This entry records a search among 8 crystals of space group I4/m that contain oxygen for a minimum direct gap of 3.536 eV, within 0.070 eV. I run SCAN in VASP 6.6.1 for one candidate at a time. I used structures relaxed with r2SCAN as input for these calculations.

Below are the candidates with their known mean atomic mass.

| candidate | mean atomic mass (u) |
|---|---|
| BaZrO3 | 55.3 |
| Sr2TiSnO6 | 43.8 |
| Sr2TaGaO6 | 52.2 |
| Ba2WPbO6 | 76.2 |
| BaSnO3 | 60.8 |
| BaTiO3 | 46.6 |
| Ba2CaWO6 | 59.5 |
| Ba2SnPbO6 | 69.7 |

I rely on a trend seen in earlier results for crystals of space group I4/m that contain oxygen: those with a higher mean atomic mass mostly have a smaller minimum direct gap. I start with BaSnO3, which gives 2.090 eV. To bring the value up I go to a lower mean atomic mass: BaTiO3 at 46.6 u gives 2.933 eV. The result is too low. Next is Sr2TiSnO6, whose mean atomic mass is lower at 43.8 u, and it gives 3.490 eV. The result is close enough to 3.536 eV, which makes this the crystal I was after.